## Screening crystals of space group P4mm for a target maximum zone-centre phonon frequency without LO shift

Aim: among 11 crystals of space group P4mm, find one with a maximum zone-centre phonon frequency without LO shift of 691.6 cm⁻¹, within 20.0 cm⁻¹. Candidates are calculated one by one with PET-OMAD-S in UPET 0.3.1.

Candidates and their volume per atom from prior calculations:

| candidate | volume per atom (Å³) |
|---|---|
| Al3NiPtRh | 13.062 |
| Mg2ZnGeS4 | 17.419 |
| Rb2Cu2TeSe | 26.130 |
| K2Cu2TeSe | 24.179 |
| CaSc2Si2 | 28.903 |
| Na2Cu2TeSe | 20.298 |
| Hf2Nb2CN3 | 11.141 |
| Y2ScGaN4 | 12.572 |
| ReMoO6 | 13.392 |
| Ca6As2Br3Cl3 | 27.497 |
| Li2Cu2TeSe | 17.023 |

Earlier results for crystals of space group P4mm show that a larger volume per atom mostly goes with a lower maximum zone-centre phonon frequency without LO shift. This guides the choice of the next candidate.

1. Run 1: Ca6As2Br3Cl3. Result 241.6 cm⁻¹.
2. A smaller volume per atom should raise the result. Candidate Li2Cu2TeSe (17.023 Å³) gives 314.2 cm⁻¹.
3. Since the value is below the target, Hf2Nb2CN3 follows, with its smaller volume per atom of 11.141 Å³. It gives 677.6 cm⁻¹.

This crystal is the one sought. Search complete.